Finding a crystal with a set band gap among crystals that contain antimony

Target: a band gap of 0.26 eV, with a tolerance of 0.05 eV. Candidates: 10 crystals that contain antimony. Each is calculated in turn with LDA in CP2K. The geometries were taken from an earlier relaxation with r2SCAN. Below, each candidate appears with its mean atomic mass, which is already known.

```
candidate             mean atomic mass (u)
Zr6ZnSb2 (P-62m)                     95.14
VFeSb (half-Heusler)                 76.18
Al2Ga3InSb4As2 (C2)                  84.57
AlGa2InSb4 (P3m1)                    96.04
Ge3Sb2Te3S3 (Cm)                     85.49
NiSb2O6 (P-31m)                      44.25
In3SbAsP (Cm)                        95.35
Na3SbS4 (I-43m)                      39.87
Al8SbAs7 (Pm)                        53.88
Sb2O5 (P2_1/c)                       46.22
```

The choice is guided by earlier results for crystals that contain antimony, where a higher mean atomic mass mostly went along with a smaller band gap.

First up is Zr6ZnSb2, which gives 0.00 eV.

That's too low, so next is a crystal with a lower mean atomic mass: Al2Ga3InSb4As2, at 84.57 u. It gives 0.00 eV.

Because the result is too low, VFeSb is calculated next. Its mean atomic mass of 76.18 u is lower, and it yields 0.28 eV.

This is the crystal we were looking for, so the search ends here.